The aim is to find the strain along [0001] under uniaxial stress at which SnC (P6_3mc) has a density of 7.051 g/cm³, within 0.004 g/cm³. The density is calculated with LDA in CP2K. Calculations are available only at 0, +0.5, +1 and +1.5 %.

We start at 0 %, which gives 7.131 g/cm³. So far the value is too high. The next setting, +0.5 %, is chosen on the side indicated by the fact that stretching a crystal usually lowers its density, and it gives 7.105 g/cm³. A straight line through the two latest runs meets the target at roughly +1.54 %. The next run is therefore at +1.5 %, the nearest available setting, giving 7.051 g/cm³. With this result inside the tolerance, the search is complete after three runs.